We look for the biaxial strain in the (0001) plane that brings the maximum zone-centre phonon frequency without LO shift of Al2O3 (R-3c) to 934.75 cm⁻¹, allowing a deviation of 2.00 cm⁻¹. The runs are rigid-ion Morse calculations carried out in LAMMPS. Calculations are available only at -1.5, -0.75, 0, +0.75 and +1.5 %, so the answer has to be chosen from among these settings.

Starting at −1.5 %, the result is 941.52 cm⁻¹. We started at one end of the available settings, and the value there is too high. Only the settings on the opposite side can help, so the next run uses −0.75 % and yields 933.64 cm⁻¹. Since this lies within the tolerance of the target value, we stop here, having made two runs in total.